A screen of crystals of four elements by cohesive energy

Which of 14 crystals of four elements has a cohesive energy of 3.100 eV/atom, within 0.090 eV/atom? The cohesive energy is calculated for one candidate at a time. The calculations use AFQMC in the unnamed code. The geometries were not relaxed in this step. They had been relaxed with HSE06 before.

The table lists the mean atomic mass of each candidate. These values are already known.

```
candidate  structure  mean atomic mass (u)
MgZnC2N4        P2/m                  21.2
ZnAlSbSe         R3m                  73.3
ZnInAsTe         R3m                  95.7
AgTeCN           R3m                  65.4
LiAgB2S4         I-4                  33.1
AlB2SbAs2       P3m1                  53.4
GaCdAsS          R3m                  72.3
AgCSN            R3m                  41.5
ZnAlAsSe         R3m                  61.6
LiAgB2O4         I-4                  25.1
LiAgB2Se4        I-4                  56.5
AlCdAsS          R3m                  61.6
ZnInPTe          R3m                  84.7
AlB2SbP2        P3m1                  38.7
```

Earlier results cover crystals of four elements. In them, the cohesive energy is mostly lower where the mean atomic mass is higher. This helps decide which candidate to try. The search begins with AgTeCN. The cohesive energy is 4.003 eV/atom. This lies above the target. A higher mean atomic mass should help. ZnInPTe is taken next, with a mean atomic mass of 84.7 u. The result is 2.916 eV/atom. Draw a straight line through the last two results. It reaches the target near a mean atomic mass of 81.4 u. The closest remaining candidate is ZnAlSbSe, with 73.3 u. Its result is 3.151 eV/atom. The value lies within the tolerance. The crystal we wanted has been found.